Calculations with HSE06@PBE, performed in GPAW, are used to locate the pressure at which Li2TaNbO6 (R3) has a band gap of 5.90 eV, within 0.01 eV. The crystal structures used here had previously been relaxed with PBE. Calculations are available only at the following settings: 0, 2.5, 5, 7.5 and 10 GPa.

At 0 GPa, the starting point, the calculation returns 6.02 eV. With the extreme setting of the first run giving too high a result, every remaining candidate lay on a single side of it. Of these, 2.5 GPa was tried next, and the calculation returned 5.96 eV. The two latest results, joined by a straight line, suggest about 5.0 GPa. At 5 GPa, the closest available value, the calculation gives 5.94 eV. Drawing a straight line through the last two points places the target near 10.0 GPa. The run is made at 10 GPa, the nearest possible setting, and returns 5.88 eV. A straight line through the previous two results meets the target at approximately 8.3 GPa. Running at the nearest available setting, 7.5 GPa, gives 5.90 eV. The result falls within the tolerance, which concludes the search.